Calculations with PBEsol in VASP are used to answer one question: at which biaxial strain in the (11-20) plane does In5SbP4 (R3m) reach a volume per atom of 27.4 Å³, within 0.1 Å³? The choice is restricted. Runs are possible at -2, -1, 0, +1 and +2 %, and not at values in between.

The first run, at 0 %, gives 27.1 Å³. Here the result is too low. Since stretching a crystal usually gives it more volume, we can tell where to look rather than guess. The next run uses +2 %, and it yields 27.8 Å³.

A straight line through the last two runs reaches the target at about +0.9 %. The nearest available setting is +1 %, which gives 27.4 Å³. That is close enough to 27.4 Å³, and we can stop here.